This entry searches 10 crystals that contain oxygen for one with a volume per atom of 9.5 Å³, within 0.4 Å³. Each candidate is calculated in turn with PBEsol in VASP 6.6.1. Below is the mean atomic mass of each candidate, known beforehand.

\begin{tabular}{lrr}
\hline
candidate & structure & mean atomic mass (u) \\
\hline
Ba2CdO3 & Pnma & 73 \\
Si2GeSnO8 & Pm & 31 \\
CsLiNb2O6 & R32 & 42 \\
Ga3FeO6 & R3 & 36 \\
GaBiO3 & Cm & 65 \\
CaGaAsO & P6\_3mc & 50 \\
LuPO3 & R-3c & 51 \\
Ca2NbBiO6 & I4/m & 48 \\
Sr2AlBiO6 & Fm-3m & 51 \\
CsO & Immm & 74 \\
\hline
\end{tabular}

As a guide, earlier results show that crystals that contain oxygen with a higher mean atomic mass mostly have a larger volume per atom.

The search starts with Sr2AlBiO6, which gives 12.5 Å³.

To bring the value down, a crystal with a lower mean atomic mass is needed. CsLiNb2O6, with a mean atomic mass of 42 u, gives 13.0 Å³.

This does not follow the rule of thumb: CsLiNb2O6 moves away from the target. Other factors besides the mean atomic mass play a part, so more candidates are tried. To bring the value down, a crystal with a lower mean atomic mass is needed. Si2GeSnO8, with a mean atomic mass of 31 u, gives 9.3 Å³.

This crystal is within the tolerance, and the search is complete.